The aim is to find the pressure at which CaMg2Sb2 (P-3m1) has a volume per atom of 24.4 Å³ within 0.1 Å³, using PBEsol calculations in Quantum ESPRESSO 7.5. Runs are available only at 0, 2, 4, 6 and 8 GPa.

Run 1 at 0 GPa: 27.7 Å³. The last result is too high. Given that pressure lowers the volume per atom, the search continues with 4 GPa. The result there is 25.6 Å³. A linear estimate from the last two runs puts the target near 6.3 GPa. The closest setting available is 6 GPa, and it yields 24.8 Å³. The last step went the right way but not far enough, so the next run is at 8 GPa. It gives 24.1 Å³. The target of 24.4 Å³ lies between the results for the neighbouring settings 6 GPa and 8 GPa, but neither is within the tolerance. The closest is 8 GPa, with 24.1 Å³. A straight line between the two results reaches the target at about 7.1 GPa.